# Adjusting the biaxial strain in the (0001) plane to reach a set volume per atom in Ti2Mo2Te7Se (P3m1)

The aim was to find the biaxial strain in the (0001) plane for which Ti2Mo2Te7Se (P3m1) has a volume per atom of 25.516 Å³, to a tolerance of 0.030 Å³. Calculations were carried out with rev-vdW-DF2 in Quantum ESPRESSO. Runs are available at -2.4, -1.6, -0.8 and 0 % and at no other settings.

The first calculation, at 0 %, gave 25.704 Å³. It is known that stretching a crystal usually gives it more volume. With the current value too high, the search moved to -0.8 %, where the result was 25.509 Å³. With this value inside the tolerance, the search was concluded. Interpolating between the runs, exactly 25.516 Å³ would be reached at about -0.771 %.